**How pressure controls the change in volume per atom of Si (I-43m)**

The task: find the pressure at which the change in volume per atom of Si (I-43m) comes to -2.3 %, within 0.1 %. The runs use PET-OMAD-S in UPET 0.3.1. We may pick from 0.5, 1, 1.5 and 2 GPa. No other setting can be run.

First try: 0.5 GPa. This gives -0.6 %. At the end of the range, the first run gave a value that is too high. That leaves settings on one side only. Next is 1 GPa, which gives -1.2 %. A straight line through the last two runs reaches the target near 1.92 GPa. The closest available setting is 2 GPa. It gives -2.3 %. This is within the tolerance. The search ends.